We search for the biaxial strain in the (001) plane that brings the mean nearest-neighbour distance of Sr2TiNbO6 (P4/mmm) to 2.1555 Å, within 0.0020 Å, using PBEsol calculations in the unnamed code. Results can be obtained for -3, -1.5, 0, +1.5 and +3 %, but not for intermediate or other settings.

Starting at 0 %, the result is 2.1369 Å.

As the value is too low and stretching a crystal usually moves its atoms apart, the next run uses +3 %. The result is 2.1606 Å.

Between 0 % and +3 % the target is crossed, so +1.5 % comes next and yields 2.1500 Å.

With the target of 2.1555 Å falling between the results for the neighbouring settings +1.5 % and +3 %, and neither within tolerance, the search ends without a match. The best available setting is +3 %, giving 2.1606 Å. The target would be reached at about +2.3 % on a straight line between the two.

The runs described above are collected below in the order performed.

| strain (%) | mean nearest-neighbour distance (Å) |
|---|---|
| 0 | 2.1369 |
| 3 | 2.1606 |
| 1.5 | 2.1500 |